It is to be determined at which biaxial strain in the (001) plane a strain normal to the plane of 3.2 % ± 0.3 % is obtained for Cu3Sn (Pmmn). LDA calculations are run in SIESTA 5.4.2 for this. No settings other than -2.4, -1.2, +1.2 and +2.4 % are accessible for the runs.

First, -1.2 % is tried. This gives 1.7 %.

It is known that a crystal that is stretched in a plane usually gets thinner across it. With the current value too low, the search was therefore moved to -2.4 %, which gave 3.4 %. With this, the target of 3.2 % is met within the tolerance, and the search is ended.